Which pressure brings the volume per atom of Cr4AlCuS8 (F-43m) to 17.613 Å³? We accept results within 0.090 Å³. Each run is done with UPET 0.3.1 at the PET-OMat-S level. Runs are only possible at 0, 4, 8 and 12 GPa.

Run 1 is at 4 GPa and gives 16.903 Å³. So far the result is too low. From physics, pressure lowers the volume per atom. The next setting is chosen on the side this points to. 0 GPa gives 17.606 Å³. This value is close enough to the target of 17.613 Å³. The search took two runs.